Searching crystals of three elements for a target longitudinal speed of sound

The task: find one of 17 crystals of three elements whose longitudinal speed of sound is 4.82 km/s, within 0.20 km/s. We calculate candidates one by one with MACE-MPA-0 in MACE 0.3.16. Earlier calculations give the mean nearest-neighbour distance of each candidate. The table lists them.

| candidate | structure | mean nearest-neighbour distance (Å) |
|---|---|---|
| Al3CuAg | R3m | 2.69 |
| CoNi6Cu | P4/mmm | 2.48 |
| Sc2AlN3 | C2/m | 2.12 |
| AlIn2Sb3 | P3m1 | 2.77 |
| Nb4WSi | P4/mcc | 2.64 |
| MgNiO2 | Fd-3m | 2.13 |
| CaMg9Fe2 | P6/mmm | 2.83 |
| Al2CuAg | P3m1 | 2.65 |
| Pb5Se4S | I4/mmm | 3.06 |
| Li2HfN2 | P-3m1 | 2.11 |
| TaSeN | P2_1/c | 2.23 |
| V6RuGe | Pm-3 | 2.42 |
| Co2Cu2Ag | C2/m | 2.51 |
| La3ZnO4 | P-43m | 2.42 |
| NiCuIr2 | I4/mmm | 2.62 |
| ThCo2Si2 | I4/mmm | 2.48 |
| ScZrAl | P3m1 | 2.87 |

Among crystals of three elements, a larger mean nearest-neighbour distance mostly goes with a lower longitudinal speed of sound, as earlier results show. This guides our next pick.

AlIn2Sb3 goes first. It gives 3.66 km/s. The result lies below the target. The next candidate needs a smaller mean nearest-neighbour distance. We take NiCuIr2 (2.62 Å) and get 4.86 km/s. This is within the tolerance of the target, and the search stops after two runs.